### Search over biaxial strain in the (0001) plane for a target strain normal to the plane in ScFeBi2O6 (R3)

Using UPET with PET-OMat-S, we look for the biaxial strain in the (0001) plane at which the strain normal to the plane of ScFeBi2O6 (R3) comes to 2.0 %, to within 0.2 %. At settings other than -2.4, -1.2, +1.2 and +2.4 %, no runs can be done.

With +2.4 % as the starting point, the value is -1.3 %. It is known that a crystal that is stretched in a plane usually gets thinner across it. With the current value too low, that points to +1.2 %, and the run there gives -0.8 %. That step went the right way but not far enough, so -1.2 % is next. It gives 0.9 %. Following a straight line through the last two runs leads to about -2.8 %. At -2.4 %, nearest to that, the result is 2.0 %. The target of 2.0 % is met within the tolerance, and the search is complete after four runs.